**Search among crystals that contain indium for a given maximum zone-centre phonon frequency without LO shift**

Among 9 crystals that contain indium, the search is for one with a maximum zone-centre phonon frequency without LO shift of 663.50 cm⁻¹ within 20.00 cm⁻¹, using PET-MAD-S 1.6 calculations in UPET 0.3.1, one candidate at a time. From earlier calculations, the mean nearest-neighbour distances of the candidates are as follows.

\begin{tabular}{lr}
\hline
candidate & mean nearest-neighbour distance (Å) \\
\hline
NaInH4 (R-3m) & 2.05 \\
TiInAgPd (F-43m) & 2.81 \\
AlInBi2 (P-4m2) & 2.81 \\
GaIn2SbAs2 (I4mm) & 2.72 \\
GaIn2P3 (Cmcm) & 2.46 \\
GaIn5SbP5 (Pmm2) & 2.54 \\
Ga3In2BSb6 (P3m1) & 2.60 \\
InAsS2 (P-6m2) & 2.59 \\
InCuAgSn (Pm) & 2.72 \\
\hline
\end{tabular}

The choice draws on earlier results for crystals that contain indium: those with a larger mean nearest-neighbour distance mostly show a lower maximum zone-centre phonon frequency without LO shift.

First in line is TiInAgPd, whose maximum zone-centre phonon frequency without LO shift is 223.45 cm⁻¹. Too low. Next comes GaIn2P3, whose mean nearest-neighbour distance is smaller, at 2.46 Å, and its result is 344.85 cm⁻¹. With the result too low, NaInH4 is chosen for its smaller mean nearest-neighbour distance of 2.05 Å. It yields 1384.52 cm⁻¹. Here the screening comes to an end with no hit. The rule behind the search, together with the results so far, calls for a mean nearest-neighbour distance between 2.05 Å and 2.46 Å, and the list of untried candidates holds none in that range. With 344.85 cm⁻¹, the value for GaIn2P3 was the closest.